For ZnCd2SnO4 (Pm), the biaxial strain in the (001) plane is sought at which the density equals 6.62 g/cm³ to within 0.01 g/cm³. The runs are done with PBE+D3(BJ) in VASP. Runs are available only at -2.4, -1.2, 0, +1.2 and +2.4 %.

The search starts at 0 %, which gives 6.51 g/cm³.

It is known that stretching a crystal usually lowers its density. The value so far being too low, -1.2 % was chosen next and gave 6.57 g/cm³.

By a straight line through the two latest values, the target lies at about -2.2 %. At -2.4 %, the nearest setting, the result is 6.62 g/cm³.

The target of 6.62 g/cm³ is met within the tolerance, and the search is complete.